Calculations with PBEsol in FLEUR MaX-R8.1 are used to find the thickness of a film with (001) faces for which SrO (rock salt) attains a band gap of 2.707 eV, to within 0.008 eV. Prior to these calculations, the structures were relaxed with PBE. The settings considered here are restricted to 7.8, 10.4, 13 and 15.6 Å.

At 13 Å, a value of 2.765 eV is obtained.
The value is too high. To determine which way the setting should be changed, a further run is performed at 10.4 Å, which gives 2.707 eV.
With this value, the target of 2.707 eV is met within the tolerance, so the search was ended after two runs.